This entry records a search for the biaxial strain in the (100) plane at which Ag3Sn (Pmmn) attains a volume per atom of 19.52 Å³ to within 0.03 Å³, using PET-OMat-S in UPET. For this question the available runs cover -2, -1, 0, +1 and +2 % only.

The search begins at +2 %, where the result is 19.78 Å³. So far the result is too high. It is known that stretching a crystal usually gives it more volume, so 0 % is the natural next step, and it gives 19.46 Å³.

Since the target falls between the values found at 0 % and at +2 %, +1 % is tried next. It gives 19.62 Å³. No available setting reaches the target of 19.52 Å³ within the tolerance. It falls between the results of the neighbours 0 % and +1 %, of which 0 %, with 19.46 Å³, is the closer. Joining the two results with a straight line puts the target at approximately +0.4 %.